**A target band gap on the k-point mesh among crystals of space group Amm2 that contain fluorine**

The aim is to find, among 9 crystals of space group Amm2 that contain fluorine, one with a band gap on the k-point mesh of 0.76 eV, within a tolerance of 0.04 eV. The calculations use r2SCAN in VASP 6.6.1 and are done one candidate at a time. The atomic positions and cell shapes were taken from a prior relaxation with PBE+U. Gaps under 0.1 eV are given as zero.

The table below gives the mean atomic mass of every candidate, which is known beforehand.

```json
[
  {"candidate": "NaV6O15F", "mean atomic mass (u)": 25.5},
  {"candidate": "Ni6OF11", "mean atomic mass (u)": 32.1},
  {"candidate": "K3Li2VF9", "mean atomic mass (u)": 23.5},
  {"candidate": "KCoF4", "mean atomic mass (u)": 29.0},
  {"candidate": "Na4FeCu3F12", "mean atomic mass (u)": 28.3},
  {"candidate": "V4Cr2O9F3", "mean atomic mass (u)": 28.3},
  {"candidate": "Cs3Cd2CoF9", "mean atomic mass (u)": 56.9},
  {"candidate": "V5MnO9F3", "mean atomic mass (u)": 28.4},
  {"candidate": "V5CrO9F3", "mean atomic mass (u)": 28.2}
]
```

Among crystals of space group Amm2 that contain fluorine, a higher mean atomic mass has mostly gone with a larger band gap on the k-point mesh in earlier results. We use this to pick the next candidate. For the first candidate, Na4FeCu3F12, the band gap on the k-point mesh comes out as 0.00 eV. Too low. Moving to a higher mean atomic mass, the search takes Ni6OF11, at 32.1 u, which returns 0.94 eV. The last two results, joined by a straight line, suggest a mean atomic mass of about 31.4 u. Among those left, KCoF4 (29.0 u) is closest. The result is 0.74 eV. This crystal is the one the search was for. It took three runs to find it.